**Finding the biaxial strain in the (10-10) plane at which Ru (hcp) attains a target mean nearest-neighbour distance**

To find the biaxial strain in the (10-10) plane that gives Ru (hcp) a mean nearest-neighbour distance of 2.659 Å within 0.003 Å, I ran a series of EAM calculations with LAMMPS. I could run the calculations only at the following settings: -1.5, -0.75, 0, +0.75 and +1.5 %.

A first run at −0.75 % resulted in 2.637 Å. It is known that stretching a crystal usually moves its atoms apart. Because the current value was too low, this pointed to +0.75 % as the next setting, and the run there gave 2.669 Å. The last two runs, joined by a straight line, point to about +0.28 %. I therefore calculated at 0 % and obtained 2.652 Å. The search ended without a match. The target of 2.659 Å falls between the results for the neighbouring settings 0 % and +0.75 %, but both lie outside the tolerance. I report 0 % as the closest, at 2.652 Å, and linear interpolation places the target near +0.31 %.